**Finding the pressure at which Y (hcp) reaches a chosen density**

Using VASP and PBE, we look for the pressure at which the calculated density of Y (hcp) equals 4.810 g/cm³, allowing a deviation of 0.030 g/cm³. For this task, the runs have been set up at 0, 1.5, 3, 4.5 and 6 GPa and at no other settings.

Our first run is at 4.5 GPa, and it comes out at 4.958 g/cm³. Since the value is too high and pressure raises the density, there is no need to test settings on the other side. The next run, at 3 GPa, produces 4.811 g/cm³. This lies within the tolerance of the target, so the search ends here.